### TaGa3 (I4/mmm): search over biaxial strain in the (001) plane for a target mean nearest-neighbour distance

Aim of this series: the biaxial strain in the (001) plane giving TaGa3 (I4/mmm) a mean nearest-neighbour distance of 2.669 Å within 0.005 Å, found from runs with PBEsol in the unnamed plane-wave code. Runs were possible only at -1.2, 0, +1.2 and +2.4 %.

A first calculation at −1.2 % gave 2.638 Å. So far the result was too low. It is known that stretching a crystal usually moves its atoms apart. On that basis +1.2 % was chosen next. It gave 2.702 Å. The last two results, joined by a straight line, put the target near 0.0 %. The next run was at 0 %, the closest available, and gave 2.670 Å. That met the target within the tolerance. The search was closed after three runs.

The table below records every run, in the order in which it was carried out.

| strain (%) | mean nearest-neighbour distance (Å) |
|---|---|
| −1.2 | 2.638 |
| 1.2 | 2.702 |
| 0 | 2.670 |